## A crystal with a set electron affinity, chosen from films that contain phosphorus

Which of 12 films that contain phosphorus has an electron affinity of 3.835 eV, within 0.040 eV? The electron affinity is calculated with LDA in SIESTA 5.4.2, one candidate at a time. The calculations start from structures that had been relaxed beforehand with PBE.

Values of the band gap for all candidates come from earlier calculations and are shown here.

| candidate | crystal structure | film | band gap (eV) |
|---|---|---|---|
| Al5As2P3(11-20) | R3m | 4.0 Å | 2.126 |
| Ga2In3AsP4(11-20) | R3m | 6.2 Å | 0.583 |
| Al2SbP(010) | Cm | 8.3 Å | 0.985 |
| CaHfPN(11-20) | R3m | 5.3 Å | 1.184 |
| In3As2P(11-20) | P3m1 | 6.5 Å | 0.570 |
| AlGaTlP3(010) | Imm2 | 4.0 Å | 1.350 |
| RuP4(001) | P-1 | 18.8 Å | 0.356 |
| Al6SbAs4P(010) | Cm | 18.4 Å | 0.800 |
| Al2PN(11-20) | P3m1 | 5.2 Å | 1.298 |
| Al2InP2N(11-20) | P3m1 | 5.6 Å | 0.573 |
| Ga5SbAs2P2(11-20) | R3m | 8.1 Å | 0.979 |
| Ga2AsP(11-20) | R3m | 8.0 Å | 1.137 |

Since earlier results for films that contain phosphorus show that those with a larger band gap mostly have a smaller electron affinity, the band gap of each candidate offered a guide to where its electron affinity would lie.

Starting with Ga2AsP(11-20), the calculation gives 4.106 eV. This is too high, so a crystal with a larger band gap is next: AlGaTlP3(010), whose band gap is 1.350 eV. It gives 4.057 eV. The result lies above the target. The next candidate therefore has a larger band gap: Al5As2P3(11-20), at 2.126 eV, which gives 3.814 eV. The search ends here, as this crystal is the one that was looked for.